Search for the biaxial strain in the (001) plane that gives Si2Ge (I-4m2) a target mean nearest-neighbour distance

The biaxial strain in the (001) plane is to be found at which Si2Ge (I-4m2) has a mean nearest-neighbour distance of 2.3959 Å, within 0.0008 Å. Calculations are done with MACE-MPA-0 in MACE 0.3.16. Runs can be performed at the following settings only: -1, -0.5, 0, +0.5 and +1 %.

The search begins at 0 %, which gives 2.3918 Å. The value so far is too low. Since stretching a crystal usually moves its atoms apart, +0.5 % was run next. It gave 2.3960 Å. This is close enough to the target. The search was completed in two runs. By interpolation, the exact target of 2.3959 Å corresponds to about +0.488 %.